The target is a change in volume per atom of -6.85 % for NiPdPt2Si4 (Pm), within 0.30 %, and the variable to adjust is the pressure. Each run was a calculation with MACE-MPA-0 in MACE 0.3.16. Because the available runs cover just 5, 10, 15 and 20 GPa, the question can only be answered to the resolution of these settings.

A first run was made at 10 GPa, and the result is -5.03 %.

This is too high, and one run does not show which way to go, so a second run was made at 15 GPa. It gives -6.92 %.

This lies close enough to the target of -6.85 %, and the search was therefore stopped after two runs.

Interpolation between the runs places exactly -6.85 % at about 14.81 GPa.